Target: a mean nearest-neighbour distance of 2.210 Å for Zr2Nb3C2N3 (R3m), within 0.001 Å. The pressure is varied, and each run is calculated with PBEsol in Quantum ESPRESSO 7.5. The available settings are limited to 0, 3, 6 and 12 GPa.

We start at 3 GPa and obtain 2.217 Å.

The value so far is too high. Since pressure usually brings the atoms closer together, the next setting is 6 GPa, which gives 2.210 Å.

The result is within tolerance, which ends the search after two runs.